At which shear strain between [100] and [001] does SiGe3 (P-4m2) attain a mean nearest-neighbour distance of 2.405 Å, within 0.001 Å? The question was addressed by a series of PBEsol calculations in VASP 6.6.1. Of all conceivable settings, runs are possible only at 0, +1.5, +3 and +4.5 %.

The search was started at 0 %, where a value of 2.417 Å was obtained. A value that was too high was obtained with the first run, which used an extreme setting. Settings on one side only are left to be tried. +1.5 % was run next and yielded 2.410 Å.

From a straight line through the last two points, the target is expected at approximately +2.6 %, so the nearest available setting, +3 %, was used next, giving 2.405 Å. The required value of 2.405 Å is reproduced within the tolerance. No further settings were tried.